# Selecting from crystals of space group I-4m2 by volume per atom

Which of 10 crystals of space group I-4m2 has a volume per atom of 26.042 Å³, within 0.500 Å³? We calculate the volume per atom with PET-OMAD-S in UPET, one candidate at a time.

For every candidate, the mean atomic mass is known in advance:

```
candidate    mean atomic mass (u)
Ta3NbSi4C8                  52.76
SrCuAuGe2                   98.68
Mg5Se2S3                    37.56
AlIn6P7                     66.62
Ge2SnPb2C                  115.06
CsScF4                      42.31
ZnHg2Te3                   141.56
In2CuAsS2                   72.04
CsRbSnI2Br4                101.17
AlIn2SbP2                   73.39
```

Earlier results for crystals of space group I-4m2 show a trend: the mean atomic masses and volumes per atom mostly rise together. This trend steers the choice of the next candidate.

For Mg5Se2S3, the first candidate, the calculation gives 23.925 Å³. The result stays under the target. The next candidate, Ta3NbSi4C8, has a higher mean atomic mass (52.76 u) and gives 12.181 Å³. Against the rule of thumb, Ta3NbSi4C8 lands further from the target. The mean atomic mass is clearly not the only factor. Since the value is too low, we choose Ge2SnPb2C, whose mean atomic mass is higher at 115.06 u. Its result is 25.843 Å³. This is the crystal sought. The search takes three runs in all.